Using SevenNet-0 in SevenNet, we compute the elastic constant C12 of 12 crystals that contain calcium one by one until a candidate reaches 99.8 GPa within 3.0 GPa. Earlier calculations provide the mean nearest-neighbour distance of each candidate, listed in the following table.

```
candidate   structure  mean nearest-neighbour distance (Å)
CaMnFeP2        I-4m2                                2.394
SrCaCo8Sn4       I422                                2.555
Ca2PbBr6        P-3m1                                3.095
CaLi5          P6/mmm                                2.981
CaNi4Si2Pb      P-6m2                                2.479
Ca2VMnO6       P4/mmm                                2.044
Ca2SnPbO6      P4/mmm                                2.218
Ca6ZrO8         Fm-3m                                2.284
Ca2FeSbO6      P4/mmm                                2.094
Ca6SeSO4        P-3m1                                2.546
CaLi4CdGe2       R-3m                                2.724
Ca3InO          Pm-3m                                2.636
```

The choice of candidates follows a trend seen in earlier results for crystals that contain calcium. In these, a larger mean nearest-neighbour distance usually comes with a lower elastic constant C12.

For Ca6SeSO4, the first candidate, the calculation gives 55.0 GPa. To bring the value up, we move to Ca2FeSbO6, which has a smaller mean nearest-neighbour distance (2.094 Å). Its result is 89.0 GPa. The value falls short of the target. We therefore choose Ca2VMnO6, whose mean nearest-neighbour distance is smaller at 2.044 Å, and obtain 98.8 GPa. With this result inside the tolerance, the search identifies this crystal and concludes after three runs.